Aim: find which of 11 crystals of space group P2_1/c has an effective hole mass of 0.33 mₑ, within 0.04 mₑ. The effective hole mass is calculated with PBE in VASP, one candidate at a time.

The minimum direct gap of every candidate is known from earlier calculations:

| candidate | minimum direct gap (eV) |
|---|---|
| Pb2Bi2O5 | 2.3 |
| TiO2 | 2.4 |
| Na2ZnTe2 | 1.7 |
| CdP2 | 0.5 |
| SnPO3 | 3.9 |
| ScTaO4 | 3.7 |
| Y2ZrHgO6 | 2.4 |
| NbAlO4 | 2.2 |
| SiPSe3 | 1.4 |
| SnPSe3 | 1.4 |
| GePSe3 | 1.5 |

Earlier results for crystals of space group P2_1/c show a trend. Those with a larger minimum direct gap mostly have a larger effective hole mass. This guides the choice of candidates.

First candidate: GePSe3. Its effective hole mass comes out at 1.02 mₑ.

This is too high. The next choice is CdP2, whose minimum direct gap is smaller, at 0.5 eV. It gives 0.33 mₑ.

This crystal meets the target. The search is complete.